Using PBE in VASP, the volume per atom of 13 crystals that contain iron is calculated one at a time until one comes to 15.1 Å³, within 0.4 Å³. We already know the mean atomic mass of all the candidates. They are listed here:

| candidate | structure | mean atomic mass (u) |
|---|---|---|
| CaFe9Si2 | I4_1/amd | 50 |
| Fe3CoAg4Pt4 | Pmm2 | 120 |
| Fe2NiNO | I4mm | 40 |
| CeFeRuP2 | I-4m2 | 72 |
| YCr4Fe8 | I4/mmm | 57 |
| FeTe2 | Pa-3 | 104 |
| Zr4Fe4Si5P2 | I4/mmm | 53 |
| Fe5Ni3 | Cmmm | 57 |
| Mg2FeCuSb2 | Pnma | 69 |
| Sm2Fe4Co13 | R3m | 68 |
| ZnFe5O8 | F-43m | 34 |
| GaFe3 | Cu3Au type | 59 |
| FeNi3O4 | Pm-3m | 37 |

What helps here is that, for crystals that contain iron, earlier results show a higher mean atomic mass mostly going with a larger volume per atom. I picked candidates on that basis.

Starting with FeTe2, the result was 20.6 Å³.

The value is too high, so the next choice was GaFe3, whose mean atomic mass is lower at 59 u. It came out at 12.2 Å³.

A linear estimate from the last two results points to a mean atomic mass of about 75 u. I took CeFeRuP2, the nearest of those left with 72 u, and got 15.4 Å³.

That matches the target of 15.1 Å³ within the tolerance, so this is the crystal I was looking for. It took three runs to find it.